Dependence of the Fermi velocity of Fe2NiPt (Pmmm) on biaxial strain in the (001) plane

This section determines the biaxial strain in the (001) plane at which the Fermi velocity of Fe2NiPt (Pmmm) reaches 3.884 ×10⁵ m/s, within 0.008 ×10⁵ m/s. The question is answered by calculations with PBEsol in VASP 6.6.1. Only the settings 0, +1, +2 and +3 % are accessible to calculation.

The starting point is 0 %, which gives 4.049 ×10⁵ m/s. A result above the target at the outermost setting leaves only one direction open for the search. The calculation proceeds to +2 %, which gives 3.974 ×10⁵ m/s. Although the previous step moved toward the target, it fell short. The search continues further at +3 %, which yields 3.884 ×10⁵ m/s. The value falls within the accepted tolerance, which brings the search to an end after three runs.